# Adjustment of biaxial strain in the (001) plane toward a set strain normal to the plane for TmZn (CsCl type)

This search sought the biaxial strain in the (001) plane giving TmZn (CsCl type) a strain normal to the plane of -2.21 %, within 0.20 %. All runs used PBEsol with VASP. Runs were possible only at -2.4, -1.2, +1.2 and +2.4 %.

A first calculation at +1.2 % returned -1.08 %. The value so far was too high. Since a crystal that is stretched in a plane usually gets thinner across it, the next run used +2.4 %, which gave -2.10 %. That met the target of -2.21 % within the tolerance, which closed the search.